Searching among crystals of space group P6_3/mmc for a particular volume per atom

Using r2SCAN+D3(BJ) in VASP, I searched 11 crystals of space group P6_3/mmc for a volume per atom of 18.34 Å³, within 0.70 Å³, one calculation at a time. The mean atomic mass is already known for all candidates, as listed here:

```
candidate  mean atomic mass (u)
SnS2                         61
CsBr                        106
InSe                         97
Mg2SbSe2                     66
TaS2                         82
SnC                          65
GaInO3                       47
WS2                          83
MoN                          55
GeS2                         46
AlSe                         53
```

Earlier results for crystals of space group P6_3/mmc show that those with a higher mean atomic mass mostly have a larger volume per atom, and I used this to guide my choice.

I started with SnC, which gives 22.81 Å³. The value is too high, so the next candidate has a lower mean atomic mass: SnS2, at 61 u, giving 22.70 Å³. Since the value is too high, I chose AlSe, with a mean atomic mass of 53 u, which is lower. The result is 24.90 Å³. That step with AlSe took me further from the target, which shows that the mean atomic mass is not everything. The search goes on. Since the value is too high, I chose GeS2, with a mean atomic mass of 46 u, which is lower. The result is 18.59 Å³. That meets the target of 18.34 Å³, so this crystal is the one.